**Choosing the biaxial strain in the (100) plane at which La3Ti2AlO9 (P4/mmm) attains a required volume per atom**

We want the biaxial strain in the (100) plane at which La3Ti2AlO9 (P4/mmm) has a volume per atom of 11.41 Å³, within 0.02 Å³. To find it, runs are made with PBEsol in the unnamed plane-wave code. A run may be requested at -1, 0, +1 and +2 %, but not at any other setting.

We begin at 0 %, which gives 11.55 Å³. So far the result is too high. Given that stretching a crystal usually gives it more volume, the setting on the side indicated is −1 %, and it yields 11.40 Å³. The value lies inside the tolerance, so the search finishes with two runs.